Searching crystals of three elements for a target transverse speed of sound

Which of 13 crystals of three elements has a transverse speed of sound of 1.414 km/s, within 0.100 km/s? The transverse speed of sound is calculated with PET-MAD-S 1.6 in UPET 0.3.1, one candidate at a time. Earlier calculations give the volume per atom of each candidate:

```json
[
  {"candidate": "Ti5C2N3 (R-3m)", "volume per atom (Å³)": 9.82},
  {"candidate": "Si3Ge3N8 (Cc)", "volume per atom (Å³)": 11.37},
  {"candidate": "Al2SbAs (R3m)", "volume per atom (Å³)": 26.17},
  {"candidate": "TaWC (P3m1)", "volume per atom (Å³)": 13.09},
  {"candidate": "ZrTaV4 (F-43m)", "volume per atom (Å³)": 15.76},
  {"candidate": "Al5As2P3 (R3m)", "volume per atom (Å³)": 21.46},
  {"candidate": "Ag3PSe4 (Pmn2_1)", "volume per atom (Å³)": 24.32},
  {"candidate": "Li2Ag3Au3 (P-6m2)", "volume per atom (Å³)": 16.50},
  {"candidate": "Al2SbAs (P4/mmm)", "volume per atom (Å³)": 21.02},
  {"candidate": "Ga2SbAs (R3m)", "volume per atom (Å³)": 25.84},
  {"candidate": "Sr4H7F (P-43m)", "volume per atom (Å³)": 16.43},
  {"candidate": "Hf2SiSn (P2_1/m)", "volume per atom (Å³)": 19.72},
  {"candidate": "TaNb2C3 (Immm)", "volume per atom (Å³)": 11.28}
]
```

In earlier results for crystals of three elements, volumes per atom and transverse speeds of sound mostly move in opposite directions, a larger volume per atom going with a lower transverse speed of sound. This guides the choice. The first candidate is Sr4H7F, with a transverse speed of sound of 3.175 km/s. Above the target, so a larger volume per atom is needed: Ag3PSe4, at 24.32 Å³, gives 1.513 km/s. This crystal is therefore the answer, found after two runs.